Which share of Zn replaced by Cd gives the wanted lattice parameter a for MgZn5O6 (P3m1)

To find the share of Zn replaced by Cd that gives MgZn5O6 (P3m1) a lattice parameter a of 3.43 Å (within 0.02 Å), I ran MACE 0.3.16 with MACE-MPA-0 at several settings. We can only run it at 0, 20, 60, 80 and 100 %.

I began with a run at 20 %. It came out at 3.33 Å. That is too low. One run doesn't tell which way to go, so I ran a second one at 80 %. It gave 3.51 Å.

From the last two runs, a linear estimate gives roughly 53 %. So I ran 60 %, the nearest setting. That gave 3.43 Å. This lies within the tolerance of the target. The search took three runs.